The question in this part is which of 14 films with (001) faces has an electron affinity of 1.681 eV, within 0.200 eV, where the electron affinity is calculated for one candidate at a time with LDA in Quantum ESPRESSO.

The following table summarises the band gap of each candidate as known from earlier calculations.

| candidate | crystal structure | film | band gap (eV) |
|---|---|---|---|
| AlGaInN3(001) | P2_1 | 4.9 Å | 1.293 |
| RbKF2(001) | – | 11 Å, K at the surface | 5.391 |
| RuP4(001) | P-1 | 18.5 Å | 0.337 |
| MgTi2O5(001) | Cmcm | 9.9 Å | 2.293 |
| SrS(001) | rock salt | 8.9 Å | 2.266 |
| LaYO3(001) | C2/m | 11.4 Å | 3.533 |
| LiF(001) | rock salt | 17.6 Å | 7.171 |
| SiGe(001) | Pmma | 22.0 Å, H-capped | 0.560 |
| SiGeO4(001) | P-42_1m | 11.1 Å | 1.099 |
| Mg4ZnO5(001) | Immm | 22.1 Å | 2.043 |
| FeS2(001) | – | 8 Å, S at the surface | 0.411 |
| MgO(001) | rock salt | 8.3 Å | 3.731 |
| Hf3TiO8(001) | Immm | 10.0 Å | 1.556 |
| NaF(001) | rock salt | 9.0 Å | 5.977 |

Earlier results for films with (001) faces show that those with a larger band gap mostly have a smaller electron affinity, and this trend was used to guide the choice of candidates. Starting with AlGaInN3(001), the electron affinity comes out as 4.780 eV. Since the result is too high, I chose a crystal with a larger band gap next, namely RbKF2(001) (5.391 eV), and it gives 1.093 eV. This is too low, so the next candidate should have a smaller band gap: LaYO3(001), with a band gap of 3.533 eV, which gives 1.778 eV. This meets the target of 1.681 eV within the tolerance, so the search ends with this crystal after three runs.